Which of 12 crystals that contain zinc has a formation energy of -1.5579 eV/atom, within 0.0800 eV/atom? We calculate the formation energy with r2SCAN in the unnamed code, one candidate at a time. Here is the mean atomic mass of each candidate, known before the search begins.

| candidate | structure | mean atomic mass (u) |
|---|---|---|
| ZnCdGeO4 | Pmma | 45 |
| MgZn3Te2Se2 | P3m1 | 79 |
| Zn6Se5S | C2/m | 68 |
| MgZnCdO3 | Cm | 42 |
| ZnAu2SnSe4 | I-42m | 112 |
| ZnCdHgO3 | C2/m | 71 |
| Zn5Au | P-62m | 87 |
| MgZnO2 | P-3m1 | 30 |
| Zn3SeS2 | Imm2 | 57 |
| CaZnO2 | P3m1 | 34 |
| Zn6TeSe5 | P3m1 | 76 |
| ZnCuGe2O6 | R3 | 37 |

A useful pattern from earlier results: among crystals that contain zinc, a higher mean atomic mass mostly comes with a higher formation energy. We will use this as a guide.

1. To begin, we take MgZnO2, which gives -2.2508 eV/atom.
2. To bring the value up toward the target, we try ZnCdGeO4, with a higher mean atomic mass of 45 u. The result is -1.5457 eV/atom.

This lies within the tolerance, so the search ends with this crystal.